### How to screen crystals of space group Pmn2_1 for a target lattice parameter a

Using PBE+D3(BJ) in SIESTA 5.4.2, we will calculate the lattice parameter a of 8 crystals of space group Pmn2_1 one by one until we find one at 4.110 Å, allowing a deviation of 0.020 Å. The mean atomic mass of each candidate is already known, as listed in the table below.

```
candidate  mean atomic mass (u)
Bi2Se2ICl                123.04
GaAlAs2                   61.64
Bi2IClO2                 102.05
GaInSe2                   85.62
In2AsN                    79.64
MgZnO2                    30.42
AlBAs2                    46.91
AlInAs2                   72.91
```

Here a trend helps: among crystals of space group Pmn2_1, a higher mean atomic mass mostly goes with a larger lattice parameter a, according to earlier results. This guides which candidate to try next.

To start, we calculate In2AsN and obtain 3.867 Å. That falls short, so the next candidate is Bi2IClO2, with a higher mean atomic mass of 102.05 u. Its result is 3.893 Å. Because the result is too low, we choose Bi2Se2ICl, whose mean atomic mass of 123.04 u is higher. Its result is 4.138 Å. After three runs, it is time to take stock. The rule behind the search, together with the results we have, places the wanted mean atomic mass between 102.05 u and 123.04 u. No candidate that is still untried lies in that range. Of everything computed, Bi2Se2ICl came nearest, at 4.138 Å.